Selection of a crystal with a given band gap from crystals of three elements

This search determines which of 15 crystals of three elements reaches a band gap of 3.26 eV within 0.20 eV. The band gap is obtained with r2SCANh in VASP 6.6.1, for one candidate per run. Atomic positions and cell parameters were taken from a preceding PBE relaxation.

For guidance, the previously known mean atomic mass of each candidate is listed.

| candidate | mean atomic mass (u) |
|---|---|
| In4AsP3 (Amm2) | 78.4 |
| Ga3AsP2 (Imm2) | 57.7 |
| CdHg4Te5 (I-4m2) | 155.3 |
| SiGeO4 (P-42_1m) | 27.5 |
| ZnGeO3 (Ibam) | 37.2 |
| Si2GeSn (P3m1) | 61.9 |
| TiP2S6 (Fdd2) | 33.6 |
| ZrTiO4 (P-4m2) | 33.8 |
| AlGa3O6 (R3) | 33.2 |
| Si6GeSn (P-42m) | 45.0 |
| In3AsP2 (Imm2) | 80.2 |
| ScAlN2 (P4/mmm) | 25.0 |
| NbSbO5 (Cc) | 42.1 |
| Y4Sb2Se3 (P-43m) | 92.9 |
| HfTiO4 (P2_1) | 48.4 |

The choice is guided by earlier results for crystals of three elements: in these, the band gap is mostly smaller where the mean atomic mass is higher.

Starting with CdHg4Te5, the calculation yields a band gap of 0.17 eV. To raise the result, Y4Sb2Se3 is chosen, whose mean atomic mass is lower (92.9 u). Its value is 0.59 eV. Below target. Selecting a lower mean atomic mass: ZnGeO3, mean atomic mass 37.2 u, result 3.80 eV. Linear estimate: target at mean atomic mass ≈ 46.6 u. Nearest remaining candidate: Si6GeSn, mean atomic mass 45.0 u. Result: 0.76 eV. The value is too low. NbSbO5, with its lower mean atomic mass of 42.1 u, is calculated next and yields 3.38 eV. This crystal meets the criterion, which concludes the search.